**Strain along [010] under uniaxial stress required for a specified mean nearest-neighbour distance in YZnIn (Imma)**

This memo records a search for the strain along [010] under uniaxial stress at which YZnIn (Imma) has a mean nearest-neighbour distance of 2.9840 Å, within 0.0010 Å, using PBE in Quantum ESPRESSO. Runs are available only at the following settings: -3, -1.5, 0, +1.5 and +3 %.

A first calculation at 0 % returns 2.9914 Å.

With the value too high and no direction yet known, the next setting is +3 %. Result: 2.9759 Å.

A straight line through the last two runs reaches the target at about +1.4 %. The nearest available setting is +1.5 %, which gives 2.9838 Å.

This satisfies the tolerance, so no further runs are needed. Total: three runs.